Which of the crystals of space group P4/mmm has the wanted elastic constant C13

This search covers 13 crystals of space group P4/mmm. The target is an elastic constant C13 of 212 GPa, within 6 GPa, and each candidate gets its own PBEsol run in the unnamed plane-wave code.

We already have the formation energy of every candidate from earlier calculations. The table shows them.

| candidate | formation energy (eV/atom) |
|---|---|
| Al5CuWMo | -0.20 |
| Ca3HgO4 | -2.36 |
| Ru2WMo | 0.06 |
| Pt4SiGe | -0.58 |
| TaCo2Ru | -0.23 |
| PdRu | 0.26 |
| HfMoSi4 | -0.52 |
| RhW | -0.19 |
| TiAl6W | -0.28 |
| ZrTi2VN4 | -1.66 |
| Ti2AlMo | -0.35 |
| Co2AuSn | 0.09 |
| Ba2InSbO6 | -2.17 |

Earlier results for crystals of space group P4/mmm show that a higher formation energy mostly goes with a higher elastic constant C13. This guides the choice.

We calculate Ru2WMo first and get 261 GPa.

The value is above the target. We move to a lower formation energy and try Pt4SiGe (-0.58 eV/atom), which gives 172 GPa.

Fitting a straight line to the last two results points to about -0.29 eV/atom in formation energy. Among those left, TiAl6W is nearest with -0.28 eV/atom. Its result is 56 GPa.

Against the rule of thumb, TiAl6W moves away from the target. The formation energy is not all that matters. Since the result is too low, the next candidate has a higher formation energy: RhW, at -0.19 eV/atom, giving 211 GPa.

That matches 212 GPa. The search ends after four runs.